The question is at which strain along [1-100] under uniaxial stress the minimum direct gap of SnS2 (R-3m) reaches 1.60 eV, within 0.01 eV. We answer it with optB88-vdW calculations in VASP. Before these calculations, all structures were relaxed with r2SCAN+D3(BJ). Each run must use one of the settings 0, +1.5, +3 and +4.5 %. Other settings are not available.

Run 1 is made at 0 %. Result: 1.62 eV. The first run used a setting at one end of the available range, and its result came out too high. Only settings on one side are left to try, so the next run uses +1.5 %. It gives 1.60 eV. With this, the target of 1.60 eV is met within the tolerance, and the search stops.